Finding a crystal with a chosen maximum zone-centre phonon frequency without LO shift among crystals of space group R-3m

I look for a maximum zone-centre phonon frequency without LO shift of 629.6 cm⁻¹, within 20.0 cm⁻¹, among 9 crystals of space group R-3m. Each candidate is calculated separately with PET-OMat-S in UPET 0.3.1.

The mean nearest-neighbour distance of every candidate is already known from earlier calculations. I list them here.

```
candidate   mean nearest-neighbour distance (Å)
Si3Sn2                                   2.5238
Al4CoNi                                  2.4432
Ti2NiRuSi2                               2.4396
CrFeRh4Ge2                               2.5901
HfNb6N7                                  2.2194
ZrRuN2                                   2.1967
SrHfSb2                                  3.0397
B6P                                      1.7693
LaTaP2Cl2                                2.6128
```

Earlier results for crystals of space group R-3m show that those with a larger mean nearest-neighbour distance mostly have a lower maximum zone-centre phonon frequency without LO shift. I use this to choose candidates.

I start with SrHfSb2. Its maximum zone-centre phonon frequency without LO shift comes out at 139.2 cm⁻¹.

Below target. The next choice is Ti2NiRuSi2, with a smaller mean nearest-neighbour distance of 2.4396 Å, giving 314.7 cm⁻¹.

That is below the target. Next is ZrRuN2, with a smaller mean nearest-neighbour distance of 2.1967 Å. Result: 595.4 cm⁻¹.

Too low a result was obtained, and the next candidate, B6P, was picked for its smaller mean nearest-neighbour distance of 1.7693 Å. Its result is 1034.0 cm⁻¹.

The search did not find the crystal. I expect its mean nearest-neighbour distance to be between 1.7693 Å and 2.1967 Å, given the results so far and the rule that guided the search. No untried candidate lies in that window. The nearest was ZrRuN2, at 595.4 cm⁻¹.